Task: among 13 crystals of three elements, find one with a transverse speed of sound of 3.7 km/s ± 0.1 km/s. Candidates are calculated one by one with RPBE in VASP. Already available for all candidates is the mean atomic mass:

| candidate | mean atomic mass (u) |
|---|---|
| ScAlN2 (P4/mmm) | 25 |
| Al3As2P (I-4m2) | 44 |
| TiSnO4 (Cmmm) | 38 |
| NaLaO2 (I4_1/amd) | 48 |
| Ga3AlAs4 (P-43m) | 67 |
| Sc3AlN4 (Pm-3m) | 27 |
| ScAl3N4 (Pm-3m) | 23 |
| Ga3BAs4 (P-43m) | 65 |
| WPN (P3m1) | 76 |
| Zn2TeSe (P3m1) | 84 |
| Sc2TeO2 (I4/mmm) | 50 |
| Al4AsP3 (P-43m) | 34 |
| Al2RhIr (P4/mmm) | 87 |

Previous results show that, for crystals of three elements, the mean atomic masses and transverse speeds of sound mostly move in opposite directions: a higher mean atomic mass goes with a lower transverse speed of sound. The choice was made accordingly.

For Ga3BAs4, taken first, the transverse speed of sound is found to be 3.1 km/s.

The value falls short of the target. A lower mean atomic mass is chosen, that of NaLaO2 (48 u), giving 2.7 km/s.

Departure from the rule of thumb at NaLaO2: the result moved away from the target. More than the mean atomic mass is involved. The search is continued. Since the result is too low, Al4AsP3 follows, its mean atomic mass being lower at 34 u. It gives 4.2 km/s.

Linear estimate: mean atomic mass about 39 u. The closest remaining candidate is TiSnO4, at 38 u. Result: 4.2 km/s.

Above target, hence a candidate with a higher mean atomic mass: Al3As2P (mean atomic mass 44 u) gives 3.7 km/s.

With this result the search ends, since this crystal is the one being looked for.